### MgTe (zinc blende): finding the pressure that gives the wanted density

Goal: a density of 5.61 g/cm³ for MgTe (zinc blende), within 0.10 g/cm³, by adjusting the pressure. Calculations: LDA, the unnamed code. The only settings available for runs are -2, -1, 0, 2.1, 4.5, 9, 15, 22.5 and 30 GPa.

The first run, at 0 GPa, gives 3.91 g/cm³. The result so far is too low. Since pressure raises the density, I moved to 15 GPa, which gives 4.95 g/cm³. By a straight line through the two latest results the target lies at about 24.5 GPa. At 22.5 GPa, the closest available, I get 5.31 g/cm³. Drawing a straight line through the last two results puts the target near 28.8 GPa. So next is 30 GPa, giving 5.63 g/cm³. That is within the tolerance, so the search ends here.

I have put every run from the steps above into the following table, in the order they were made.

| pressure (GPa) | density (g/cm³) |
|---|---|
| 0 | 3.91 |
| 15 | 4.95 |
| 22.5 | 5.31 |
| 30 | 5.63 |